# Finding a target entropy at 298 K among crystals that contain boron

Here we search 12 crystals that contain boron for an entropy at 298 K of 22.89 J/(K·mol of atoms), allowing 0.60 J/(K·mol of atoms). The calculations use PET-OMAD-S in UPET and treat one candidate at a time.

For reference, we list the mean nearest-neighbour distance of each candidate. These values come from earlier calculations.

<table>
<tr><th>candidate</th><th>mean nearest-neighbour distance (Å)</th></tr>
<tr><td>Ta3B2 (P4/mbm)</td><td>2.231</td></tr>
<tr><td>ZrHf2B6 (R-3m)</td><td>2.042</td></tr>
<tr><td>Ti2AlB6 (R-3m)</td><td>1.935</td></tr>
<tr><td>GaB2Sb3 (P3m1)</td><td>2.324</td></tr>
<tr><td>CoB (Pnma)</td><td>1.949</td></tr>
<tr><td>GaBP2 (P3m1)</td><td>2.072</td></tr>
<tr><td>YScB4 (Pmmm)</td><td>2.072</td></tr>
<tr><td>MgSc3B8 (P6/mmm)</td><td>2.030</td></tr>
<tr><td>B3SbAsP (Cm)</td><td>2.021</td></tr>
<tr><td>In2BP3 (I-4m2)</td><td>2.299</td></tr>
<tr><td>MgNi3B (Pm-3m)</td><td>2.068</td></tr>
<tr><td>HfNb3B8 (P6/mmm)</td><td>2.003</td></tr>
</table>

Among crystals that contain boron, a larger mean nearest-neighbour distance has mostly gone together with a higher entropy at 298 K in earlier results. This helps us decide which candidate to try next. Our starting candidate is HfNb3B8. Its entropy at 298 K turns out to be 13.78 J/(K·mol of atoms). That lies below the target, so we look for a larger mean nearest-neighbour distance. The choice is Ta3B2, whose mean nearest-neighbour distance is 2.231 Å, and the result is 22.79 J/(K·mol of atoms). That matches the target of 22.89 J/(K·mol of atoms), so this is the crystal we wanted, and the search is complete after two runs.